**Search among crystals that contain aluminium for a given effective hole mass**

Candidates are 12 crystals that contain aluminium. Want effective hole mass at 0.197 mₑ, within 0.040 mₑ. r2SCAN in VASP, one at a time.

Below is the minimum direct gap for every candidate, taken from earlier calculations.

| candidate | minimum direct gap (eV) |
|---|---|
| AlGa3In4N8 (P3m1) | 0.30 |
| InAlN2 (P-6m2) | 1.79 |
| Al3In5N8 (P3m1) | 0.90 |
| LuYAl2O6 (P2_1/c) | 3.56 |
| GaAl3As4 (Cm) | 1.48 |
| Sc4AlN5 (I4/m) | 1.55 |
| Al5InSb4As2 (P3m1) | 0.70 |
| Li2AlGaSe4 (I-4) | 3.15 |
| YAl2N3 (C2/c) | 2.61 |
| ScAlGaN3 (P3m1) | 2.44 |
| Al2InSb3 (Imm2) | 1.27 |
| LuAlO3 (P6_3/mmc) | 4.56 |

Among crystals that contain aluminium, earlier results link a larger minimum direct gap to a larger effective hole mass in most cases. The choice follows this.

1. First calculation, ScAlGaN3: 0.700 mₑ.
2. Too high. Next comes Al5InSb4As2, whose minimum direct gap is smaller at 0.70 eV. Its result is 0.188 mₑ.

This is the one. We stop here.